**Locating a specified band gap among crystals of space group R-3c**

Among 10 crystals of space group R-3c, one with a band gap of 4.7 eV, within 0.2 eV, is sought. Calculations use G0W0@PBEsol in VASP, one candidate per run. The crystal structures were relaxed beforehand with a different method, PBE. The candidates and their known mean atomic mass values are as follows.

| candidate | mean atomic mass (u) |
|---|---|
| CdSiO3 | 37.70 |
| Ga2O3 | 37.49 |
| MgCO3 | 16.86 |
| TeO3 | 43.90 |
| Al2O3 | 20.39 |
| GaF3 | 31.68 |
| LaAlO3 | 42.78 |
| CdCO3 | 34.48 |
| WO3 | 57.96 |
| AlF3 | 20.99 |

Guide for crystals of space group R-3c: a higher mean atomic mass mostly means a smaller band gap, according to earlier results.

The search starts with AlF3, which gives 12.2 eV.

The result is above the target, so the next candidate has a higher mean atomic mass: TeO3, at 43.90 u. It gives 2.4 eV.

By a linear estimate from the last two results, the target lies at a mean atomic mass near 38.52 u. CdSiO3, at 37.70 u, is the closest remaining candidate and gives 4.0 eV.

A straight line through the last two results places the target at a mean atomic mass of about 34.99 u. Of the remaining candidates, CdCO3 is nearest, at 34.48 u, and gives 4.6 eV.

This is the crystal sought, and the search ends.